# Protocol: finding a chosen minimum direct gap within a set of crystals that contain titanium

The task is to find, among 9 crystals that contain titanium, one with a minimum direct gap of 3.402 eV ± 0.070 eV. Candidates are calculated one after another with PBEsol in VASP. The mean nearest-neighbour distance of each candidate is known from earlier calculations and is listed in the table below.

```
candidate           mean nearest-neighbour distance (Å)
Ti2SnPb3O9 (Pmm2)                                 2.032
Yb2TiSnO6 (P4/mmm)                                2.069
BaCaTiSnO6 (I-4)                                  2.097
MgTi2GeO6 (R3)                                    1.933
TiMnAlPt (F-43m)                                  2.590
TiSnO4 (Pmn2_1)                                   1.990
Ti3WPb3O12 (R3)                                   1.895
Ti3SnO8 (P3m1)                                    1.808
Hf3TiO8 (C222)                                    1.999
```

In earlier results for crystals that contain titanium, those with a larger mean nearest-neighbour distance mostly had a smaller minimum direct gap. This trend is used to decide which candidate to try next.

1. Hf3TiO8 is calculated first, and its minimum direct gap is 3.048 eV.
2. Because the last result falls short of the target, MgTi2GeO6 is taken next for its smaller mean nearest-neighbour distance of 1.933 Å. Its result is 1.941 eV.
3. The rule of thumb fails for MgTi2GeO6, whose result moved away from the target. The mean nearest-neighbour distance is not all that counts, and further candidates are tried. Since the value is too low, the next crystal should have a smaller mean nearest-neighbour distance. The choice is Ti3SnO8, at 1.808 Å, and it yields 3.540 eV.
4. From the last two points, a straight line suggests a mean nearest-neighbour distance of about 1.819 Å. Among those left, Ti3WPb3O12 is closest at 1.895 Å. Its result is 3.436 eV.

The deviation is within the tolerance. The crystal sought has therefore been found after four runs.